**The band gap of AuCl3 (P2_1/c) as a function of pressure**

Using TASK in GPAW, we search for the pressure at which AuCl3 (P2_1/c) has a band gap of 1.540 eV, to within 0.010 eV. The calculations start from structures previously relaxed with r2SCAN+D3(BJ). Calculations are available only at 0, 2, 4 and 8 GPa.

The calculation at 4 GPa, the starting point, gives 1.485 eV. This is below the target, and a single run does not show which way to move, so a second run is made at 0 GPa. It gives 1.581 eV.

The linear estimate from the last two runs places the target near 1.7 GPa. We run at 2 GPa, the closest available setting, and obtain 1.536 eV. This value falls within the tolerance, and no further runs are needed.